Identifying a crystal with a given elastic constant C11 among crystals with the cubic perovskite structure that contain fluorine

The aim was to find, among 10 crystals with the cubic perovskite structure that contain fluorine, a crystal whose elastic constant C11 equals 105.6 GPa to within 1.0 GPa. Each candidate was calculated in turn using PET-OMat-S in UPET. Earlier calculations provide the mean nearest-neighbour distance of each candidate. These are collected in the following table.

```
candidate  mean nearest-neighbour distance (Å)
CsCaF3                                   2.481
KMgF3                                    2.194
RbCuF3                                   2.241
KPdF3                                    2.328
KZnF3                                    2.236
TaClF3                                   2.214
KCaF3                                    2.426
KSnF3                                    2.559
CsMnF3                                   2.380
RbCaF3                                   2.445
```

Earlier data for crystals with the cubic perovskite structure that contain fluorine suggest that the mean nearest-neighbour distance and the elastic constant C11 vary in opposite directions: where the mean nearest-neighbour distance is larger, the elastic constant C11 is mostly lower. The choice of candidates followed this pattern.

The search started with TaClF3, yielding 365.8 GPa.

The result lies above the target. The next candidate, CsCaF3, has a larger mean nearest-neighbour distance (2.481 Å) and gave 91.8 GPa.

Fitting a straight line to the last two results suggests a mean nearest-neighbour distance of roughly 2.468 Å. RbCaF3, at 2.445 Å, is the closest of the candidates left and gave 99.6 GPa.

A linear estimate based on the two latest results puts the target near a mean nearest-neighbour distance of 2.417 Å. The nearest remaining candidate is KCaF3, with 2.426 Å, which yielded 105.4 GPa.

As the value lies within the tolerance, this is the crystal sought, found after four runs.